The biaxial strain in the (0001) plane at which Co5Cu3 (P-6m2) attains a specified volume per atom

The aim is to find the biaxial strain in the (0001) plane at which Co5Cu3 (P-6m2) attains a volume per atom of 10.887 Å³ (tolerance 0.030 Å³). Calculations with SevenNet-l3i5 in SevenNet are used to answer this. The runs were restricted to -2.4, -1.2, 0, +1.2 and +2.4 %, and no other settings can be evaluated.

The run at -1.2 % returns 11.072 Å³.

At this stage the result is too high. It is known that stretching a crystal usually gives it more volume. The search therefore moves to -2.4 %, where the value is 10.893 Å³.

With this result inside the tolerance, the search stops.